# Electron affinity of Si (P6_3/mmc) as a function of thickness of a hydrogen-capped film with (11-20) faces

At which thickness of a hydrogen-capped film with (11-20) faces does the electron affinity of Si (P6_3/mmc) reach 3.154 eV, within 0.050 eV? HSE06@PBE calculations in GPAW 26.7.0 are used to find out. Structure relaxation had been done beforehand with PBEsol. The accessible settings are limited to 3.8, 5.7, 7.7 and 9.6 Å.

The search begins at 3.8 Å, with a result of 2.248 eV. Too low a value from the first run, made at the outermost setting, leaves one side to search. Running 5.7 Å next yields 2.742 eV. The change was in the right direction but too small, so the next run is at 7.7 Å. It gives 2.961 eV. The last step helped but fell short. The run at 9.6 Å, further along, gives 3.165 eV. The tolerance is met, and the search concludes.

Table of all runs in chronological order:

| thickness (Å) | electron affinity (eV) |
|---|---|
| 3.8 | 2.248 |
| 5.7 | 2.742 |
| 7.7 | 2.961 |
| 9.6 | 3.165 |